Matching a target minimum direct gap among crystals of space group P6_3/mmc

Among 10 crystals of space group P6_3/mmc, a crystal with a minimum direct gap of 0.71 eV, within 0.08 eV, was sought. Candidates were calculated one after another with vdW-DF-C09 in SIESTA. The volume per atom of each candidate was known from earlier calculations and is listed in the table below.

| candidate | volume per atom (Å³) |
|---|---|
| GaSe | 24.43 |
| MoS2 | 17.31 |
| WSe2 | 20.33 |
| C | 5.76 |
| Si | 20.61 |
| LiInO2 | 13.89 |
| InS | 26.19 |
| GaS | 21.56 |
| Li3Bi | 21.25 |
| LiGaO2 | 11.08 |

Among crystals of space group P6_3/mmc, a larger volume per atom had mostly gone with a smaller minimum direct gap in earlier results, and the candidates were chosen accordingly. The first candidate was C, with a minimum direct gap of 5.31 eV. A result that high called for a larger volume per atom. The next candidate, InS, with a volume per atom of 26.19 Å³, gave 0.72 eV. This was the crystal that had been looked for, and the search ended.